Suppose we need the volume per atom of ZnCdTeSe (R3m) to be 27.939 Å³, to within 0.200 Å³. At which share of Te replaced by S does that happen? Calculations with PBEsol in GPAW 26.7.0 can tell us. In this tutorial, the only settings we can run are 0, 33.3, 66.7 and 100 %.

To begin, a run at 66.7 % yields 24.759 Å³.

Too low so far. One run is not enough to tell the direction, so the next calculation is at 0 %, giving 27.858 Å³.

Here the result matches the target of 27.939 Å³ within the tolerance, and the search ends.